Here I determine, with PBEsol calculations in VASP, the biaxial strain in the (0001) plane at which MnSbO3 (R3m) has a density of 6.083 g/cm³ within 0.020 g/cm³. Runs were possible only at -3, -2, -1 and 0 %, so the answer is limited to these settings.

The first run, at −1 %, gives 6.046 g/cm³.

The value so far is too low. Since stretching a crystal usually lowers its density, I moved to −2 %, which gave 6.124 g/cm³. The search ends without a match. The target, 6.083 g/cm³, falls between the results for the neighbouring settings −2 % and −1 %, and neither result is within the tolerance. My best run is −1 %, with 6.046 g/cm³. A linear estimate between the two gives about −1.5 %.